Pressure and the minimum direct gap of InSe (P6_3/mmc)

Calculations with PBE+D4 in CP2K were used to find at which pressure the minimum direct gap of InSe (P6_3/mmc) came to 0.363 eV, within 0.006 eV. Runs were possible only at 0, 0.5, 1, 1.5 and 2 GPa.

The starting point was 0 GPa, where the value came out as 0.340 eV. Starting from an extreme setting gave a value that was too low. With every remaining setting on one side, 1 GPa was tried next, and the result was 0.385 eV. A linear estimate from the last two runs put the target at about 0.51 GPa, so the next run was at 0.5 GPa, the closest setting available. It gave 0.365 eV. Since this lay within the tolerance, the search was complete.